A minimum direct gap of 5.644 eV, within 0.100 eV, is the target for a search among 9 crystals that contain carbon. Each candidate is calculated in turn with rev-vdW-DF2 in VASP. The calculations were performed on structures relaxed in advance with PBEsol. Each candidate is listed below with its known mean atomic mass.

\begin{tabular}{lr}
\hline
candidate & mean atomic mass (u) \\
\hline
Ga2CS (R3m) & 45.88 \\
TiSiC2 (P3m1) & 24.99 \\
Al4C3 (R-3m) & 20.57 \\
ZrSiC2 (P3m1) & 35.83 \\
HfSiC2 (P3m1) & 57.65 \\
CO2 (C2/c) & 14.67 \\
SiC (P6\_3mc) & 20.05 \\
CdCO3 (R-3c) & 34.48 \\
GeB12C2 (Cm) & 15.09 \\
\hline
\end{tabular}

For crystals that contain carbon, earlier results indicate that the minimum direct gap is mostly smaller where the mean atomic mass is higher. Candidates are chosen accordingly. The minimum direct gap of ZrSiC2, taken first, comes out as 1.160 eV. As the last value lies below the target, CO2, with a lower mean atomic mass of 14.67 u, follows. It yields 5.643 eV. This result is close enough to 5.644 eV, and the crystal is taken as the one sought. In total, two runs were made.